I want to know at what strain along [100] under uniaxial stress the volume per atom of ScAlN2 (P4/mmm) comes to 10.14 Å³, within 0.01 Å³, and I determine this from PET-OMat-S calculations run in UPET 0.3.1. My runs are limited to -2, -1, 0, +1 and +2 %.

A first calculation at 0 % yields 10.21 Å³. The value so far is too high. Since stretching a crystal usually gives it more volume, I moved to -1 %, which gave 10.14 Å³. The run at -1 % gives 10.14 Å³ and meets the target. In total I needed two runs.